## Which biaxial strain in the (0001) plane gives CoAg3 (P-6m2) the wanted maximum atomic spin moment

This search looks for the biaxial strain in the (0001) plane that gives CoAg3 (P-6m2) a maximum atomic spin moment of 1.81 μB, within 0.01 μB. Each run is a calculation with PBE in VASP 6.6.1. The calculations could be run only at -2, -1, 0, +1 and +2 %.

The search begins at 0 %, which gives 1.84 μB.

That is too high. A single run does not show which way to go, so a second run follows at +1 %. It gives 1.85 μB.

A linear estimate from the last two runs puts the target near −3.0 %. We run at −2 %, the nearest setting. The result is 1.79 μB.

Drawing a straight line through the last two results points to about −1.0 %. The closest setting we can use is −1 %. It gives 1.82 μB.

This result is close enough to the target of 1.81 μB. The search is over after four runs.